**Volume per atom of Al4Cu15 (P4/mmm) as a function of biaxial strain in the (001) plane**

Calculations with PET-OMat-S in UPET were used to find the biaxial strain in the (001) plane that brings the volume per atom of Al4Cu15 (P4/mmm) to 12.781 Å³ within 0.008 Å³. Within this data set, the setting takes the values 0, +1.5, +3 and +4.5 % only.

The initial calculation at 0 % yields 12.649 Å³. The value obtained so far is too low, and stretching a crystal usually gives it more volume. The search therefore moved to +3 %, where the result is 12.776 Å³. With this result inside the tolerance, the search is complete. It required two runs.